Among 12 crystals that contain tin, one with an elastic constant C44 of 253.2 GPa is sought. The tolerance is 5.0 GPa. Calculations run one by one with UPET and PET-OMAD-S+D3(BJ).

Each candidate has a formation energy from earlier calculations. These values are collected in the table.

```
candidate            formation energy (eV/atom)
CsRbSn2Cl6 (P4/mmm)                     -1.5436
Si4SnC5 (P3m1)                           0.0036
Si5SnC6 (P31m)                          -0.1070
SnC7 (P-43m)                             1.2624
Rb2GeSnBr6 (P4/mmm)                     -1.3448
Sn3N4 (I-43d)                            0.1011
MgSnN2 (R3m)                            -0.4282
Si7SnC8 (R3m)                           -0.1113
Si5SnC6 (P3m1)                          -0.0476
SiSnC2 (P3m1)                            0.3601
Cs2Sn2Br3Cl3 (P4mm)                     -1.5145
Mg2SiSnN4 (I-4)                         -0.9354
```

Among crystals that contain tin, a higher formation energy mostly goes with a higher elastic constant C44. This rule comes from earlier results. It is used to pick the next candidate. The calculation for SiSnC2 comes first. Its elastic constant C44 is 87.4 GPa. The result falls short. Next comes SnC7, with a higher formation energy of 1.2624 eV/atom. The calculation gives 250.3 GPa. This crystal meets the target of 253.2 GPa. The search ends here.